The aim here is to find, among 12 crystals that contain indium, one with a formation energy of −0.25 eV/atom to within 0.05 eV/atom. Each candidate is calculated in turn using PBE in GPAW 26.7.0.

Earlier calculations give the mean nearest-neighbour distance of each candidate, as listed below.

```
candidate,structure,mean nearest-neighbour distance (Å)
InTlCu2Se2S2,P-4,2.43
Sc4AlInN6,C2,2.18
Li4InCuSn2,R-3m,2.76
AlGaIn2Se3S3,P1,2.49
InSb,zinc blende,2.86
Al2In3As4P,Cm,2.50
In2SbAs,R3m,2.72
In2Ge2O7,C2/m,1.85
AlIn2AsP2,Cm,2.49
In2NiPdSn4,P-3m1,2.73
Zr2InNi2,P4/mbm,2.67
InCuTe2,I-42d,2.67
```

The choice is guided by earlier results for crystals that contain indium: those whose mean nearest-neighbour distance is larger mostly have a formation energy that is higher.

1. First up is In2Ge2O7, which gives −1.59 eV/atom.
2. Too low, so a larger mean nearest-neighbour distance is called for. The next choice is Zr2InNi2, at 2.67 Å, and it yields −0.54 eV/atom.
3. Since the result is below the target, the next candidate should have a larger mean nearest-neighbour distance. We pick InSb (2.86 Å), which gives −0.13 eV/atom.
4. A linear estimate through the two most recent results gives a mean nearest-neighbour distance of about 2.80 Å. Of the candidates still available, Li4InCuSn2 lies nearest at 2.76 Å, and its result is −0.24 eV/atom.

So this crystal is the one sought, found in four runs.